This section searches 13 crystals that contain tellurium for one whose band gap is 0.473 eV, within 0.070 eV. Each candidate is calculated in turn with HSE06 in the unnamed plane-wave code.

The following table lists the formation energy of each candidate, taken from earlier calculations.

```
candidate      structure  formation energy (eV/atom)
In2Cu2Te3S            C2                       -0.46
Mg2Cd3Te3Se2          Cm                       -0.88
Sn5PbTe6            C2/m                       -0.30
ZnCu2GeTeSe3          P1                       -0.44
Al6Ag2AsP3Te4       Fmm2                       -0.55
Zn2GaAgTe4         I-42m                       -0.51
MgCu2GeTe4         I-42m                       -0.40
Ca2AlAgTe4         I-42m                       -1.00
Cu2HgGeTeSeS2         Cm                       -0.33
Zn2TeSe            P-4m2                       -0.72
Al2Cu2Te3S            C2                       -0.60
Hg5Te2Se3            R3m                       -0.29
ZnHg3Te4           P-43m                       -0.36
```

Since earlier results for crystals that contain tellurium show that those with a higher formation energy mostly have a smaller band gap, the formation energy of each candidate offered a guide to where its band gap would lie.

The search starts with Mg2Cd3Te3Se2, which gives a band gap of 1.898 eV. The result is too high. Turning to a higher formation energy, the next candidate is ZnCu2GeTeSe3 (-0.44 eV/atom), which gives 1.069 eV. This is above the target, and Hg5Te2Se3 is chosen next for its higher formation energy of -0.29 eV/atom. It yields 0.000 eV. The last two results, joined by a straight line, point to a formation energy of about -0.36 eV/atom. Running ZnHg3Te4 (-0.36 eV/atom), the nearest remaining, gives 0.425 eV. The crystal therefore meets the condition, and no further candidates need to be checked.